## A search through crystals of four elements for a wanted band gap on the k-point mesh

In this section I try to find which of 12 crystals of four elements has a band gap on the k-point mesh of 3.95 eV to within 0.10 eV, calculating the band gap on the k-point mesh of one candidate after another with PBE+U in VASP. Gaps under 0.1 eV are given as zero. The table below gives the formation energy for each candidate, taken from earlier calculations.

```
candidate	formation energy (eV/atom)
MgMn3NiO8 (R-3m)	-1.954
Na2AlCoF7 (Imma)	-3.183
Na2Co2SeO6 (C2/m)	-1.487
Zn7NiPb2O10 (P3m1)	-1.510
Ca2FeCoO5 (Cc)	-2.337
Li6V2PdF18 (C2)	-2.910
Sr3CaMn4O12 (C2)	-2.460
EuBClF4 (Pmn2_1)	-3.377
MnCd2B2O6 (P-1)	-2.208
NaMn2SnF9 (C2/c)	-2.779
Cs4CaFe3F12 (R-3m)	-3.022
Ca4V3RuO12 (I4/mmm)	-2.701
```

Previous results for crystals of four elements reveal a tendency for a higher formation energy to accompany a smaller band gap on the k-point mesh, and the candidates were chosen with this in mind.

1. The search begins with MnCd2B2O6, for which the calculation gives 1.54 eV.
2. This is too low, so the next candidate should have a lower formation energy: Na2AlCoF7, with a formation energy of −3.183 eV/atom, which gives 3.61 eV.
3. A linear estimate from the last two results places the target near a formation energy of −3.343 eV/atom. Among the candidates left, EuBClF4 is closest at −3.377 eV/atom, and its result is 4.00 eV.

This value is sufficiently close to the target, so this crystal is the one the search was aiming for.